Finding the right biaxial strain in the (0001) plane for a chosen minimum direct gap in MgZn4S5 (R3m)

At which biaxial strain in the (0001) plane does the minimum direct gap of MgZn4S5 (R3m) reach 2.25 eV, within 0.02 eV? Calculations with PBE in CP2K 2026.2 can answer this. A separate method, LDA, was used earlier to relax the crystal structures. Runs were possible at a fixed set of settings only. These were 0, +1, +2 and +3 %.

The first run is at 0 %. It gives 2.36 eV. The search began at an extreme setting. The result came out too high. Only settings on one side can bring it down, so +1 % is next. The new value is 2.29 eV. A straight line through the last two runs hits the target at about +1.6 %. The nearest available setting is +2 %. It gives 2.17 eV. The best the search can offer is +1 %, with 2.29 eV. It is not within the tolerance. The target of 2.25 eV lies between the results for the neighbouring settings +1 % and +2 %. On a straight line between those results, it would be reached at about +1.3 %.